Searching among crystals that contain silicon for a given transverse speed of sound

This section searches 9 crystals that contain silicon for a crystal with a transverse speed of sound of 4.8 km/s, to within 0.1 km/s. Each candidate in turn is calculated in VASP with PBE.

Already available for all candidates is the mean atomic mass, listed in the following table.

| candidate | structure | mean atomic mass (u) |
|---|---|---|
| SiGe2SnO8 | Pmmm | 35.00 |
| VRuSi2 | P4/mmm | 52.05 |
| Si9Sn | I-4 | 37.15 |
| Si7Ge | P-4m2 | 33.65 |
| PdSi | CsCl type | 67.25 |
| Si3Ge5 | P-43m | 55.93 |
| Mg8SiGe3 | Pm-3m | 36.70 |
| YTaSi2O8 | I-4m2 | 37.83 |
| ZrHfTiSiO8 | I-4m2 | 39.47 |

Previous results for crystals that contain silicon indicate that a higher mean atomic mass mostly comes with a lower transverse speed of sound. Candidates are chosen with this in mind.

Calculated first, YTaSi2O8 has a transverse speed of sound of 4.1 km/s. Being too low, the value points to a lower mean atomic mass. Accordingly, Si7Ge (33.65 u) is calculated next, giving 4.8 km/s. That matches the target of 4.8 km/s within the tolerance, so this is the crystal that was looked for.